This search looked for the strain along [11-20] under uniaxial stress that brought the transverse strain of AlBP2 (R3m) to -0.187 %, within 0.040 %, using PBEsol calculations in VASP. Only -2, -1, +1 and +2 % were available as settings for the runs.

At -1 %, the first result was 0.182 %.

The last value was too high. The next setting, +1 %, was taken from the side indicated by the fact that a crystal that is stretched in one direction usually shrinks across it, and the run gave -0.184 %. That value was close enough to -0.187 %, and the search stopped there, having taken two runs.